To find the crystal among 14 films with (11-20) faces that contain tin whose electron affinity is 3.069 eV, within 0.080 eV, the candidates were calculated one by one with VASP 6.6.1 at the PBE level. Earlier calculations provide the band gap of all the candidates, and these values are collected in the following table.

```
candidate           crystal structure                    film  band gap (eV)
SnPb4S5(11-20)                   R-3m                   4.2 Å          1.555
Mg2Sn2SbAs3(11-20)                  –  9 Å, Sb at the surface          0.430
HgSnPN(11-20)                    P3m1                   7.9 Å          0.639
SnPb2SeS2(11-20)                 P3m1                   4.3 Å          1.427
ZnSnBi2(11-20)                    R3m                   4.7 Å          0.360
Si2GeSn(11-20)                   P3m1         8.2 Å, H-capped          1.393
SiGe2Sn(11-20)                    R3m         8.3 Å, H-capped          0.939
Ge2Sn3C(11-20)                   P3m1                   4.1 Å          0.420
SnPbO2(11-20)                     R3m                   3.8 Å          2.107
Si3Sn(11-20)                      R3m         4.1 Å, H-capped          2.025
K2Sn2SbAs(11-20)                 P3m1                   4.3 Å          0.674
SiSn(11-20)                      R-3m         8.5 Å, H-capped          0.802
Si2GeSnC2(11-20)                 P3m1                   3.5 Å          0.585
Rb2SnF6(11-20)                  P-3m1                   9.3 Å          4.882
```

Among films with (11-20) faces that contain tin, previous results suggest that when the band gap is larger, the electron affinity is mostly smaller, so this relation was used to select candidates.

The search begins with SiGe2Sn(11-20), for which the calculation gives 3.638 eV.

This is too high, so the next candidate should have a larger band gap: Si3Sn(11-20), with a band gap of 2.025 eV, which gives 3.064 eV.

Since this result lies within the tolerance, this crystal is the one being looked for, and the search was complete after two runs.